The task is to pick, from 11 crystals that contain molybdenum, a crystal with a formation energy of -2.00 eV/atom within 0.09 eV/atom. We calculate the formation energy with PBE in the unnamed code, one candidate at a time.

Earlier calculations provide the mean nearest-neighbour distance of each candidate, and we list these values here.

| candidate | structure | mean nearest-neighbour distance (Å) |
|---|---|---|
| TiTaMo4 | Amm2 | 2.7220 |
| Ti3Mo3SiGe2 | P-62m | 2.5724 |
| W3Mo | R-3m | 2.7483 |
| HfMoO5 | I4mm | 1.8673 |
| WMo3N4 | Fmm2 | 2.1722 |
| WMo | R-3m | 2.7241 |
| HfTaMoC3 | P3m1 | 2.2312 |
| TiMo | Cmmm | 2.6763 |
| W2MoO9 | Cmmm | 1.9123 |
| Ta3Mo2C5 | Immm | 2.2113 |
| V3MoO8 | Cm | 1.8464 |

Earlier results for crystals that contain molybdenum show that those with a larger mean nearest-neighbour distance mostly have a higher formation energy. This guides the choice of the next candidate. Starting with Ta3Mo2C5, we obtain -0.35 eV/atom. The value lies above the target, so the next candidate should have a smaller mean nearest-neighbour distance. We choose V3MoO8 (1.8464 Å) and obtain -2.21 eV/atom. A linear estimate from the last two results suggests a mean nearest-neighbour distance near 1.8876 Å. The closest remaining candidate is HfMoO5, at 1.8673 Å, which yields -2.44 eV/atom. Here the rule of thumb fails: HfMoO5 lies further from the target, which shows that the mean nearest-neighbour distance is not the only factor. Since the result is too low, we move to W2MoO9, whose mean nearest-neighbour distance of 1.9123 Å is larger. Its result is -2.04 eV/atom. This crystal is the one we were looking for, found after four runs.